Search among crystals that contain phosphorus for a target minimum direct gap

This search looked for a minimum direct gap of 3.413 eV, within 0.070 eV, among 10 crystals that contain phosphorus. The minimum direct gap was computed candidate by candidate with SCAN in GPAW. The calculations used structures relaxed beforehand with r2SCAN.

The mean atomic mass of each candidate was already known and is listed below.

```
candidate          mean atomic mass (u)
NaPF4 (R-3m)                      21.66
AlGeP (P3m1)                      43.53
Al4SbAsP2 (P-42m)                 45.82
GaP (wurtzite)                    50.35
Al3AsP2 (I-4m2)                   36.30
Al4In2As3P3 (Cm)                  54.60
Ga4SbAsP2 (P-42m)                 67.19
Ag3PbP7 (P2_1/m)                  67.97
Ga3In3As5P (Pmm2)                 79.93
Ag3SnP7 (P2_1/m)                  59.92
```

Earlier data on crystals that contain phosphorus linked a higher mean atomic mass with a smaller minimum direct gap in most cases. This relation, limited to crystals that contain phosphorus, directed the search.

For Ga3In3As5P, the first candidate, the result was 0.284 eV. The result lay below the target. The next candidate, NaPF4, had a lower mean atomic mass (21.66 u) and gave 3.408 eV. After two runs, NaPF4 gave 3.408 eV, meeting the target of 3.413 eV.